We want to find the pressure at which the mean nearest-neighbour distance of LiGeBO4 (I-4) reaches 1.5849 Å, within 0.0009 Å. To answer this, we run calculations with PET-OMAD-S in UPET. Our runs are limited to the settings 0, 1.5, 3 and 6 GPa.

At 0 GPa, our first run yields 1.5898 Å.

So far the result is too high. We know that pressure usually brings the atoms closer together. This points to 1.5 GPa, which yields 1.5847 Å. This lies within the tolerance of the target, so the search ends after two runs.